This section searches for the share of Cd replaced by Zn that gives MgCdSeS (P3m1) a density of 3.911 g/cm³, with a tolerance of 0.020 g/cm³. All runs use PBEsol, as implemented in VASP. The available settings are limited to 0, 33.3, 66.7 and 100 %.

We start at 0 %, which gives 4.058 g/cm³.

The value from the first run, at the end of the range, is too high. The search therefore continues on the one remaining side with 66.7 %, which yields 3.838 g/cm³.

Drawing a straight line through the last two results gives about 45 % for the target. We use 33.3 %, the nearest available setting, and obtain 3.958 g/cm³.

The search ends without a match. Settings 33.3 % and 66.7 % are neighbours and bracket 3.911 g/cm³, yet both results fall outside the tolerance. The nearest result is 3.958 g/cm³, from 33.3 %, and a straight line between the two gives the target at roughly 46 %.